## Finding the biaxial strain in the (110) plane that gives Ge (diamond) the wanted volume per atom

The target was a volume per atom of 23.5 Å³ for Ge (diamond), with a tolerance of 0.1 Å³, and the setting to find was the biaxial strain in the (110) plane. All runs used PBE in GPAW 26.7.0. The calculations could only be run at -1.5, 0, +1.5 and +3 %.

Starting at 0 %, I got 24.0 Å³. Since stretching a crystal usually gives it more volume and the current value was too high, the next run went to -1.5 %. That run gave 23.4 Å³. Since that was close enough to 23.5 Å³, no further runs were needed.